### Setting the volume per atom of K2Se (antifluorite) by biaxial strain in the (001) plane

The aim is the biaxial strain in the (001) plane at which the volume per atom of K2Se (antifluorite) comes to 39.726 Å³, within 0.090 Å³. The runs use PBE+D3+SOC in SIESTA. Calculations are available only at 0, +1.2, +2.4 and +3.6 %.

The search starts at 0 %, which gives 37.812 Å³. The current value is too low, and stretching a crystal usually gives it more volume. This points to +2.4 % as the next setting. It gives 39.034 Å³. A straight line through the two latest results meets the target near +3.8 %, so the next run uses +3.6 % and gives 39.671 Å³. This is within the tolerance, so the search ends.